A search over the share of Cu replaced by Ag for the density of CuSbS2 (Pnma)

Using PBEsol as run in VASP, calculations are performed for CuSbS2 (Pnma) at several values of the share of Cu replaced by Ag until its density lies within 0.010 g/cm³ of 5.170 g/cm³. Runs can be carried out only at 0, 25, 50, 75 and 100 %, so the answer has to be found among these settings.

As a starting point, a run at 100 % yields 5.391 g/cm³. The search began at one of the two extreme settings, and the value obtained there was too high. This leaves only the settings on a single side as options, and 75 % was run next. It gave 5.359 g/cm³. The change was in the right direction, though too small, and the setting is therefore taken further, to 25 %. The result is 5.248 g/cm³. The last step went in the right direction but not far enough, so the next run is made further on, at 0 %. It gives 5.177 g/cm³. This result lies close enough to the target, so no further runs are needed.